**Tuning the volume per atom of PbBiSbTe4 (I-4m2) through the pressure**

For PbBiSbTe4 (I-4m2), the pressure is varied until the volume per atom reaches 32.25 Å³ within 0.10 Å³, with each run calculated by PBEsol in GPAW. At settings other than 0, 1, 2, 3 and 4 GPa, no runs could be done.

The first run, at 0 GPa, gives 34.43 Å³. Up to this point the value was too high. It is known that pressure lowers the volume per atom, so the search moved to 2 GPa and obtained 32.91 Å³. The last two runs give a linear estimate of about 2.9 GPa. The nearest setting to this is 3 GPa, where the result is 32.26 Å³. This is within the tolerance, so the search ended after three runs.